The aim was a mean nearest-neighbour distance of 2.1791 Å for TiCrAlC (P-3m1), within 0.0020 Å, by adjusting the biaxial strain in the (0001) plane. All runs were PBE calculations in VASP. We can run at -2, -1, 0, +1 and +2 %, but not at anything in between or beyond those.

At 0 %, the starting point, the result was 2.1930 Å. Because stretching a crystal usually moves its atoms apart, a value that is too high tells you which side of the range to search. I therefore went to -1 % and got 2.1858 Å.

A straight line through the last two runs reaches the target at about -1.9 %. The nearest available setting is -2 %, which gave 2.1791 Å. That falls within the tolerance, so no further runs were needed.